We search 16 crystals that contain niobium for a formation energy of −0.63 eV/atom, within 0.10 eV/atom, calculating one candidate at a time with LDA in VASP. For reference, the table lists the volume per atom of each candidate, taken from earlier calculations.

```
candidate,volume per atom (Å³)
ZrTaNbN3 (Imm2),10.74
NbInPb2O6 (P4/mmm),13.40
NbMo2 (I4/mmm),15.82
NbMo (CsCl type),16.04
TaNbC2 (R-3m),10.85
TaNb (R-3m),17.99
Ta3NbW2C6 (P-62m),10.82
Nb3AlNiMo3 (Pmm2),15.14
Nb3CN2 (R32),10.67
TaNb (Cmmm),17.23
TaNbO5 (Pm),13.54
NbWMo2 (P2/m),15.68
NbVC (I-4m2),12.53
TaNbW2Mo2 (Aem2),15.86
Nb3AgPtW3 (Pmmm),16.13
BaSrNb2O6 (Fm-3m),13.02
```

For crystals that contain niobium, earlier results indicate that the volume per atom and the formation energy mostly rise together, with a larger volume per atom going with a higher formation energy. We let this guide the search.

Beginning with Nb3AgPtW3, we find a formation energy of 0.09 eV/atom.

The value is too high. A smaller volume per atom should help, so we take Nb3AlNiMo3, whose volume per atom is 15.14 Å³, and obtain −0.10 eV/atom.

A linear estimate based on the last two results gives a volume per atom of about 12.38 Å³, and NbVC, with 12.53 Å³, is closest among the remaining candidates. Its result is −0.29 eV/atom.

The result is too high, so we pick TaNbC2, which has a smaller volume per atom of 10.85 Å³. Its calculation gives −0.65 eV/atom.

This is the crystal we were looking for, so the search ends here after four runs.